Finding the strain along [100] under uniaxial stress that gives Si3Ge5 (Pmm2) its wanted volume per atom

For Si3Ge5 (Pmm2), we search for the strain along [100] under uniaxial stress that yields a volume per atom of 22.222 Å³ within 0.020 Å³, running MACE-MPA-0 calculations in MACE. We restrict the runs to -1.5, -0.75, 0, +0.75 and +1.5 %, and no intermediate settings are computed.

A first run at 0 % returns 22.065 Å³. The search now has a value that is too low. Because stretching a crystal usually gives it more volume, it turns to +1.5 %, and this run produces 22.229 Å³. With this result inside the tolerance, the search concludes. An interpolation between the runs locates exactly 22.222 Å³ near +1.436 %.